The target is a mean nearest-neighbour distance of 2.6516 Å for HfMoTeSe3 (P3m1), to within 0.0010 Å. Runs with rev-vdW-DF2 in VASP 6.6.1 at different values of the biaxial strain in the (0001) plane are used to locate it. Only the settings 0, +1, +2 and +3 % were available for the runs.

Starting at 0 %, we obtain 2.6462 Å. Because stretching a crystal usually moves its atoms apart, a result that is too low tells us which side of the range to try next. We therefore choose +2 % and obtain 2.6595 Å.

From a straight line through the latest two values, the target falls at roughly +0.8 %. Running the nearest setting, +1 %, gives 2.6522 Å. This lies within the tolerance, which completes the search.